**Choosing among crystals of space group R32 by maximum zone-centre phonon frequency without LO shift**

We search 10 crystals of space group R32 for a maximum zone-centre phonon frequency without LO shift of 271 cm⁻¹, with a tolerance of 30 cm⁻¹, calculating one candidate at a time with SevenNet-l3i5 in SevenNet. For each candidate the mean nearest-neighbour distance is known from earlier work, and the values are shown below.

| candidate | mean nearest-neighbour distance (Å) |
|---|---|
| RbCd2BO3F2 | 1.91 |
| NaBe2BO3F2 | 1.59 |
| RbZn2BO3F2 | 1.80 |
| NaLiTa2O6 | 2.04 |
| Nb3V3As2 | 2.55 |
| RbHg2BO3F2 | 1.92 |
| CaHfRu2O6 | 2.03 |
| Ca2Au3Sb3O8 | 2.22 |
| LaIn3B4O12 | 1.55 |
| LaAl2BiO6 | 2.03 |

For crystals of space group R32, previous calculations suggest that as the mean nearest-neighbour distance rises, the maximum zone-centre phonon frequency without LO shift tends to fall. We choose the next candidate on that basis.

1. We start with CaHfRu2O6. Its maximum zone-centre phonon frequency without LO shift is calculated to be 605 cm⁻¹.
2. Since the value is too high, we try Ca2Au3Sb3O8, whose mean nearest-neighbour distance is larger at 2.22 Å. The result is 380 cm⁻¹.
3. The result is above the target, so we move to a crystal with a larger mean nearest-neighbour distance. We choose Nb3V3As2 (2.55 Å), which gives 266 cm⁻¹.

That is within the tolerance, so the search ends here after three runs.